The task is to find the biaxial strain in the (010) plane at which the mean nearest-neighbour distance of DyTaO4 (P2/c) reaches 1.990 Å, within 0.001 Å. Calculations with PET-OMat-S in UPET 0.3.1 answer it. Settings are fixed in advance. They are -1, 0, +1 and +2 %, and runs are possible at these only.

At −1 %, the first calculation gives 1.983 Å. The value so far is too low. It is known that stretching a crystal usually moves its atoms apart. The next setting is therefore +1 %. It gives 1.998 Å. A linear estimate from the last two runs points to about −0.1 %. The closest setting that can be used is 0 %. The result there is 1.991 Å. Result at 0 %: 1.991 Å. It meets the target. The search needed three runs.